**Ir (fcc): mean nearest-neighbour distance controlled by pressure**

The aim was to find the pressure for which the mean nearest-neighbour distance of Ir (fcc) equals 2.707 Å within 0.001 Å. All runs used r2SCAN in the unnamed code. Calculations are available only at the following settings: 0, 2.5, 5 and 10 GPa.

At 0 GPa, the calculation gives 2.718 Å. It is known that pressure usually brings the atoms closer together. As the value so far was too high, the search moved to 2.5 GPa, where the result was 2.712 Å. The straight line through the last two points meets the target at roughly 4.6 GPa. We therefore ran 5 GPa, the nearest available setting, and obtained 2.706 Å. This agrees with the target of 2.707 Å within the tolerance, and the search ends after three runs.